Adjusting pressure to set the mean nearest-neighbour distance of ZnSn2O3 (P4/nmm)

For ZnSn2O3 (P4/nmm), the pressure giving a mean nearest-neighbour distance of 2.170 Å, within 0.001 Å, was sought. The runs used PBE+D3(BJ) in VASP. Runs were available for 0, 0.5, 1 and 2 GPa, and only for these.

The search began at 0 GPa, which gave 2.174 Å.

1 GPa was run next and gave 2.166 Å. It lay on the side indicated by physics, since pressure usually brings the atoms closer together and the value so far had been too high.

A straight line through the last two runs reached the target at about 0.50 GPa. The nearest available setting was 0.5 GPa, which gave 2.170 Å.

With this the target of 2.170 Å was met within the tolerance, and the search stopped.

The runs described above are listed below in the order in which they were carried out.

| pressure (GPa) | mean nearest-neighbour distance (Å) |
|---|---|
| 0 | 2.174 |
| 1 | 2.166 |
| 0.5 | 2.170 |